At what biaxial strain in the (001) plane does the Fermi velocity of Fe2CoCu (P2/m) reach 2.69 ×10⁵ m/s within 0.01 ×10⁵ m/s? Runs with PBEsol in GPAW settle this. All structures were first relaxed with PBE and then used for these calculations. Calculations are available only at 0, +1.2, +2.4 and +3.6 %, so the answer must be chosen from these settings.

The first run, at 0 %, gives 2.92 ×10⁵ m/s.
The opening run, at the outermost setting, returned a value that is too high. The remaining candidates all lie on one side of it, so +2.4 % follows, with a result of 2.81 ×10⁵ m/s.
As the previous step helped but did not suffice, the setting is moved on to +3.6 %. The result is 2.69 ×10⁵ m/s.
This meets the target of 2.69 ×10⁵ m/s within the tolerance, and no further runs are needed.